The target is a lattice parameter a of 2.94 Å for V (bcc), with a tolerance of 0.01 Å. We vary the pressure and compute each setting with EAM in LAMMPS. The setup permits runs at 0, 5, 10 and 20 GPa. No intermediate or further settings enter the calculation.

The first run, at 0 GPa, gives 3.03 Å.

The current value is too high. Since pressure usually shortens the lattice parameters, the search moves to 10 GPa, which gives 2.98 Å.

From a linear estimate through the last two points, the target lies at about 18.0 GPa. At the nearest setting, 20 GPa, we find 2.94 Å.

The result meets the target of 2.94 Å within the tolerance, so the search stops here.